## Among crystals that contain fluorine, one crystal with the wanted band gap

Calculations with LDA in GPAW are made for one candidate after another, to find which of 11 crystals that contain fluorine has a band gap of 2.9 eV within 0.2 eV. The crystal structures had been relaxed beforehand with a different method, rev-vdW-DF2.

Known values of the mean atomic mass for the candidates are as follows.

| candidate | structure | mean atomic mass (u) |
|---|---|---|
| Ga2SbF | P-6m2 | 70.1 |
| MgGeF4 | Pmn2_1 | 28.8 |
| WPF | P-6m2 | 77.9 |
| NbPF | P-6m2 | 47.6 |
| BaSnF4 | P4/nmm | 55.3 |
| TlSbPF | R3m | 94.0 |
| CuBiNF | P3m1 | 76.4 |
| GeF2 | rutile | 36.9 |
| AuBiNF | P3m1 | 109.7 |
| HF | Cmc2_1 | 10.0 |
| CdSnF4 | R-3m | 51.2 |

Among crystals that contain fluorine, a higher mean atomic mass has in earlier results mostly gone with a smaller band gap. The search makes use of this.

The search begins with Ga2SbF. Its band gap is calculated as 0.0 eV. As the value is below the target, GeF2 is tried next, having a lower mean atomic mass (36.9 u). It yields 2.8 eV. The crystal therefore meets the requirement, and the search stops after two runs.